**Finding the strain along [11-20] under uniaxial stress at which Li (hcp) has the desired volume per atom**

This search concerns Li (hcp): which strain along [11-20] under uniaxial stress brings its volume per atom to 19.811 Å³, within 0.008 Å³? Each run is a calculation with optB88-vdW in SIESTA 5.4.2. Runs may be made at -2, -1, 0, +1 and +2 %. No other settings are possible.

Starting at +2 %, the result is 19.836 Å³. The value obtained is too high. Physically, stretching a crystal usually gives it more volume. The search accordingly proceeds to +1 %, with a result of 19.816 Å³. The result lies within the tolerance of the target value, so the search is complete after two runs.